### The pressure that gives LuTi2BiO6 (P4/mmm) a chosen density

Runs with PET-OMat-S in UPET determine the pressure at which LuTi2BiO6 (P4/mmm) has a density of 7.991 g/cm³, within 0.010 g/cm³. Runs are possible at 0, 2, 4 and 6 GPa only.

The search begins at 4 GPa, which yields 8.074 g/cm³. So far the result is too high, and pressure raises the density. The next run therefore uses 2 GPa and yields 7.989 g/cm³. With this result inside the tolerance, the search concludes after two runs. The runs, interpolated, reach exactly 7.991 g/cm³ at about 2.05 GPa.